Out of 11 crystals of space group P4/mmm, we want the one with a longitudinal speed of sound of 3.3 km/s, within 0.2 km/s. Candidates are calculated in turn with PET-OMAD-S, using UPET.

Here is the volume per atom of each candidate, as found in earlier calculations.

| candidate | volume per atom (Å³) |
|---|---|
| TiSF2 | 17.392 |
| Sc2AlInN4 | 10.956 |
| Cs2AuPBr6 | 30.530 |
| YAl2InAs4 | 21.133 |
| KCu4S3 | 16.765 |
| TaMo3 | 15.830 |
| MgZnO2 | 9.550 |
| SnPbSe2 | 27.427 |
| LaY | 32.566 |
| ZrHf3N4 | 11.473 |
| Sc2SeS | 18.347 |

We can use what is known for crystals of space group P4/mmm. In earlier results, those with a larger volume per atom mostly had a lower longitudinal speed of sound, so that is how we pick.

The first calculation, for TiSF2, gives a longitudinal speed of sound of 7.7 km/s. Since that is too high, we choose LaY, with a larger volume per atom of 32.566 Å³, and obtain 2.8 km/s. From the last two results, a straight line gives a volume per atom of about 31.018 Å³. Closest among the rest is Cs2AuPBr6 at 30.530 Å³, which gives 2.9 km/s. Fit a straight line to the last two results and the target falls at a volume per atom of roughly 22.386 Å³. We take YAl2InAs4, with 21.133 Å³, and get 4.7 km/s. A linear estimate through the last two points suggests a volume per atom near 28.442 Å³. SnPbSe2, with 27.427 Å³, is the nearest candidate left, and it gives 3.2 km/s. That is close enough to 3.3 km/s. This crystal is the answer, and the search took five runs.